Worked exercise: searching crystals that contain germanium for a given effective hole mass

Which of 9 crystals that contain germanium has an effective hole mass of 0.7 mₑ, within 0.1 mₑ? The effective hole mass is calculated with LDA in GPAW 26.7.0 with local orbitals, one candidate at a time. Before these calculations, the structures were relaxed with a different method, PBEsol. The table below lists the band gap for each candidate, taken from earlier calculations.

```
candidate	band gap (eV)
SiGeO4 (Cmmm)	2.79
GeO2 (R32)	3.40
Ge3SnO8 (C2/m)	0.93
TiGeO4 (Cmmm)	1.03
Ge2SnTe2Se (P3m1)	0.35
ZrGeO4 (Cmmm)	1.07
HfGeO4 (Cmmm)	1.31
SiGeN2O (Cm)	3.79
MgGeS3 (R-3)	0.80
```

For crystals that contain germanium, earlier results suggest that the effective hole mass tends to be larger when the band gap is larger. We let this guide the search.

We start with SiGeN2O. The calculation gives 1.7 mₑ. We are above the target, so we move to HfGeO4, with a smaller band gap of 1.31 eV. Its result is 1.6 mₑ. Since the value is too high, we look for a smaller band gap. Ge2SnTe2Se, at 0.35 eV, gives 0.1 mₑ. From a straight line through the last two results we estimate a band gap of 0.73 eV. The nearest candidate left is MgGeS3, with 0.80 eV, giving 0.6 mₑ. This is the crystal we were looking for, so the search ends after four runs.